Our goal was a shortest interatomic distance of 2.165 Å, within 0.020 Å, for AlAs (wurtzite). The question was which pressure gave this, and we found out by calculation with PBEsol in the unnamed code. We restricted ourselves to -2, -1, 0, 1.8, 4.2, 9, 18, 30, 45 and 60 GPa, because no calculations could be carried out at any other setting.

Our first run was at 0 GPa. It gave 2.455 Å.

At this point the value was too high. We knew that pressure usually brings the atoms closer together, so we chose 1.8 GPa as the next setting, on the side that this pointed to. It gave 2.435 Å.

We drew a straight line through the last two results. It crossed the target at about 26.1 GPa, so we ran the nearest available setting, 30 GPa, and got 2.261 Å.

A straight line through the last two runs reached the target at about 45.6 GPa. The nearest setting available was 45 GPa, which gave 2.207 Å.

Using a linear estimate from the last two runs, we expected the target at about 56.7 GPa. The run at 60 GPa, the nearest available setting, gave 2.161 Å.

That was close enough, and the search ended here.